Screening of crystals that contain titanium for a target elastic constant C33

Among 11 crystals that contain titanium, a crystal with an elastic constant C33 of 553 GPa within 20 GPa is sought. The candidates are calculated one after another with PET-OMAD-S in UPET 0.3.1.

The formation energy of each candidate, known from earlier calculations, is listed in the following table.

```
candidate,formation energy (eV/atom)
TiTa2Ru3 (P4/mmm),-0.4592
Ti2MoN3 (I4/mmm),-1.3933
TiTa2NbC4 (R3m),-0.7667
Ti6Ga2B (P-62m),-0.4658
TiTa3C4 (P4/mmm),-0.7951
Ti2Ir (I4/mcm),-0.5634
Ti3Al2W3C4 (P3m1),-0.5514
Ti3WN4 (P-3m1),-1.3777
ZrHfTiN3 (I4mm),-1.9260
TiVMoN3 (P3m1),-1.1534
TiTaN2 (P-6),-1.4866
```

For crystals that contain titanium, it is known from earlier results that the elastic constant C33 is mostly lower where the formation energy is higher. This relation served as a guide in the search. The search is begun with TiVMoN3, giving 439 GPa. The result lies below the target. Accordingly, TiTaN2, whose formation energy of -1.4866 eV/atom is lower, is calculated next and gives 594 GPa. The last two results, joined by a straight line, indicate a formation energy of approximately -1.3985 eV/atom. The candidate closest to this, Ti2MoN3 (-1.3933 eV/atom), gives 545 GPa. This crystal meets the target within the tolerance and is thus the one being looked for.